Searching over the biaxial strain in the (010) plane for a target band gap in BN (Fmm2)

Our question concerns BN (Fmm2): for which biaxial strain in the (010) plane is its band gap equal to 3.298 eV, within a tolerance of 0.006 eV? We answer it by calculation, using VASP 6.6.1 with rev-vdW-DF2. The available settings are limited to -1, -0.5, 0, +0.5 and +1 %, and the answer must be sought among these.

A first calculation is made at -0.5 %. The result is 3.380 eV. This is too high. Since a single run does not tell us in which direction to go, we make a second run at +0.5 %, which gives 3.324 eV.

A linear estimate from the last two runs places the target near +0.96 %. The closest setting we can use is +1 %, and there the result is 3.296 eV. With this result the target is met within the tolerance. In total the search required three runs.